## Sn (I4_1/amd): setting the basal-plane Drude plasma energy through the choice of biaxial strain in the (001) plane

The question is at which biaxial strain in the (001) plane the basal-plane Drude plasma energy of Sn (I4_1/amd) reaches 9.50 eV, within 0.01 eV. I approached it with PBEsol calculations in the unnamed code. Calculations can only be run at the following settings: 0, +0.8, +1.6 and +2.4 %.

At 0 %, the calculation gives 9.39 eV. Since the starting point was an extreme setting and the result was too low, the search can only move in one direction. The next candidate is +0.8 %, and it yields 9.41 eV. Since the previous step helped but did not suffice, +1.6 % was tried next and gave 9.43 eV. Going further in the same direction, at +2.4 %, the result was 9.50 eV. This meets the target within the tolerance. The search is complete after four runs.